Which of 12 films that contain tin reaches a band gap of 1.71 eV, within 0.10 eV? To answer this, I computed the band gap of one candidate at a time with r2SCAN in the unnamed plane-wave code.

The following table gives the previously calculated mean nearest-neighbour distance for each candidate.

```
candidate,crystal structure,film,mean nearest-neighbour distance (Å)
SrSnS2(010),P2_1/c,5.8 Å,2.662
AuPdSn8(010),–,"12 Å, Sn at the surface",2.796
Sr2HfSnO6(100),I4/m,5.8 Å,2.081
Mg2SnO4(100),Pbam,7.8 Å,1.981
AuPdSn2(11-20),–,"8 Å, Sn at the surface",2.715
TiCu6Sn(001),–,"10 Å, Ti at the surface",2.527
Sr2ZrSnO6(100),P4/mbm,11.6 Å,2.116
Si3Sn2Pb3(11-20),P3m1,6.6 Å,2.667
HfSnO4(101),I4_1/amd,9.7 Å,1.953
SnSiO4(010),Cmmm,6.4 Å,1.839
CuAuSn2(11-20),P-6m2,10.8 Å,2.617
La2Ni2Sn(100),P4/mbm,7.5 Å,2.578
```

I chose candidates using a trend seen in earlier results for films that contain tin: those with a larger mean nearest-neighbour distance mostly have a smaller band gap. I began with TiCu6Sn(001) and found a band gap of 0.00 eV. The result lies below the target, which calls for a smaller mean nearest-neighbour distance. I took Sr2HfSnO6(100), at 2.081 Å, and its calculation gave 3.55 eV. The result lies above the target, which calls for a larger mean nearest-neighbour distance. I took Sr2ZrSnO6(100), at 2.116 Å, and its calculation gave 2.96 eV. The search did not yield a crystal with the target value of 1.71 eV. From the trend in my results and the rule I followed, the mean nearest-neighbour distance of such a crystal should lie between 2.116 Å and 2.527 Å, but no candidate that I have not yet computed falls there. The closest was Sr2ZrSnO6(100), with 2.96 eV.